For ScRh (CsCl type), we vary the share of Rh replaced by Ag until the mean nearest-neighbour distance matches 2.933 Å within 0.009 Å. All runs use PBEsol in VASP 6.6.1. The available settings are limited to 0, 25, 50, 75 and 100 %.

Our starting point is 0 %, with a result of 2.760 Å.

The result at the extreme setting lies below the target, which leaves settings on a single side. Of these, 25 % is the next to run, and it returns 2.800 Å.

The last step went the right way but not far enough, so we continue to 50 %. This gives 2.841 Å.

The value moves toward the target but does not reach it. We go further, to 75 %, and obtain 2.884 Å.

A further step in the same direction, to 100 %, gives 2.930 Å.

This lies within the tolerance of the target, and the search ends here.